### Finding the biaxial strain in the (001) plane for a set volume per atom in Na4TeO5 (P-1)

The task is to find the biaxial strain in the (001) plane that brings the volume per atom of Na4TeO5 (P-1) to 13.08 Å³, within 0.04 Å³. Each run uses PBEsol in VASP. Runs are possible at 0, +1.2, +2.4 and +3.6 % only.

A first run at +1.2 % returns 12.58 Å³. So far the result is too low, and stretching a crystal usually gives it more volume. The next run therefore uses +3.6 % and yields 13.05 Å³. This meets the target of 13.08 Å³ within the tolerance, so no further run follows.